The elastic constant C33 of 12 crystals that contain aluminium is calculated one by one with MACE-MPA-0+D3(BJ) in MACE until one comes within 10.00 GPa of 386.11 GPa. For each candidate, the formation energy is already known from earlier calculations and is given below.

```json
[
  {"candidate": "LaScAl2O6", "structure": "R3", "formation energy (eV/atom)": -3.487},
  {"candidate": "Al2GaInO6", "structure": "P-6m2", "formation energy (eV/atom)": -2.212},
  {"candidate": "Al2Ga2InSb5", "structure": "R3m", "formation energy (eV/atom)": -0.077},
  {"candidate": "Al2SbAs", "structure": "R3m", "formation energy (eV/atom)": -0.223},
  {"candidate": "AlInO3", "structure": "R-3", "formation energy (eV/atom)": -2.481},
  {"candidate": "Al2TeSe", "structure": "P3m1", "formation energy (eV/atom)": -0.453},
  {"candidate": "YSc2Al2N5", "structure": "R3m", "formation energy (eV/atom)": -1.638},
  {"candidate": "Al4GaAs5", "structure": "I-4", "formation energy (eV/atom)": -0.405},
  {"candidate": "Sc2Al2InN5", "structure": "R3m", "formation energy (eV/atom)": -1.282},
  {"candidate": "CaHfAl2O6", "structure": "P4/mmm", "formation energy (eV/atom)": -3.153},
  {"candidate": "YAl2CNO", "structure": "R-3m", "formation energy (eV/atom)": -1.660},
  {"candidate": "ScAlSe3", "structure": "P3m1", "formation energy (eV/atom)": -1.270}
]
```

Since earlier results for crystals that contain aluminium show that those with a higher formation energy mostly have a lower elastic constant C33, the formation energy of each candidate offered a guide to where its elastic constant C33 would lie.

YAl2CNO is calculated first. Its elastic constant C33 is 290.63 GPa. This is too low, so a crystal with a lower formation energy is next: AlInO3, whose formation energy is -2.481 eV/atom. It gives 329.19 GPa. The result lies below the target. The next candidate therefore has a lower formation energy: CaHfAl2O6, at -3.153 eV/atom, which gives 382.21 GPa. This crystal is the one that was looked for, and the search ends after three runs.